For CdCl2 (R-3m), the number of layers is sought at which the band gap equals 4.47 eV within a tolerance of 0.02 eV. The band gap is calculated with r2SCAN+D3(BJ) using GPAW 26.7.0. Calculations are available only at 1, 2, 3 and 5 layers.

The first run, at 5 layers, gives 4.27 eV.

A value that is too low at the very edge of the range leaves only one direction open. Accordingly, 3 layers is tried next, with a result of 4.38 eV.

The result approached the target without reaching it, so the search continues in the same direction. At 1 layer the value is 4.69 eV.

With the target enclosed by the runs at 1 layer and 3 layers, the next calculation is placed between them, at 2 layers. It yields 4.47 eV.

The result meets the target of 4.47 eV within the tolerance, so the search stops after four runs.